The question is which of 9 crystals of two elements has an effective hole mass of 0.236 mₑ, within 0.010 mₑ. We calculate the effective hole mass with LDA in CP2K, one candidate at a time. Earlier calculations give us the minimum direct gap for each candidate. They are collected here:

```
candidate    structure  minimum direct gap (eV)
SnC             P6_3mc                    2.279
SiGe             P-6m2                    0.660
InP        zinc blende                    0.511
B2Te5             I4/m                    0.965
CaS          rock salt                    2.994
CdS        zinc blende                    0.860
SiO2              Fddd                    7.170
MgS          rock salt                    3.536
SnC                R3m                    2.280
```

We can lean on what is known for crystals of two elements. There, those with a larger minimum direct gap have mostly shown a larger effective hole mass, and this guides the choice. For the first run we take SiO2 and get 2.205 mₑ. The value is above the target, so we move to SiGe, with its smaller minimum direct gap of 0.660 eV. It gives 0.187 mₑ. The linear estimate says a minimum direct gap of about 0.818 eV. The best match left is CdS, with 0.860 eV, and it comes out at 0.233 mₑ. Since the result is within the tolerance of the target value, this is the crystal we wanted.